Among 13 crystals that contain antimony, the crystal with an effective electron mass of 0.176 mₑ, within 0.030 mₑ, was searched for by calculating candidates individually with PBEsol in VASP 6.6.1.

The table below gives the minimum direct gap of every candidate as known from previous calculations.

```
candidate     structure  minimum direct gap (eV)
Na3SbO4           I-43m                    2.361
CsSbO2             C2/c                    2.375
Al3GaSb3P            Cm                    0.371
PbSbS2Br           C2/m                    1.295
Ga3Sb2As5          Imm2                    0.861
TaBi2SbO8            Cm                    2.949
VFeSb      half-Heusler                    0.976
In5SbP4             I-4                    0.320
Na2BiSbO4            C2                    0.980
LiSbSe2            R-3m                    0.541
Sb3N5              Cmcm                    0.385
Li6BiSb            R-3m                    1.223
BaCa2Sb2          P-3m1                    1.421
```

Among crystals that contain antimony, earlier results show that a larger minimum direct gap generally goes with a larger effective electron mass. This trend guided the choice of candidates. We began with VFeSb, for which the effective electron mass was calculated to be 0.514 mₑ. Since the value was too high, Al3GaSb3P was calculated next, its minimum direct gap of 0.371 eV being smaller. The result was 0.085 mₑ. A straight line through the last two results places the target at a minimum direct gap of about 0.499 eV. Of the remaining candidates, LiSbSe2 (0.541 eV) comes closest, and it gave 0.167 mₑ. This crystal thus satisfies the target of 0.176 mₑ and concludes the search.